Which pressure gives SiCO4 (C2) the wanted lattice parameter c

Calculations with PBE in SIESTA 5.4.2 serve to determine the pressure at which SiCO4 (C2) reaches a lattice parameter c of 6.936 Å, within 0.010 Å. The accessible settings are limited to 0, 2.5, 5 and 7.5 GPa, and no intermediate values can be run.

Starting at 2.5 GPa, the result is 6.824 Å. Because pressure usually shortens the lattice parameters, a value that is too low indicates which side to search next. The choice is 0 GPa, giving 6.939 Å. This meets the target of 6.936 Å within the tolerance, and no further runs are needed after two runs. Between the runs, interpolation puts the point of exactly 6.936 Å at about 0.07 GPa.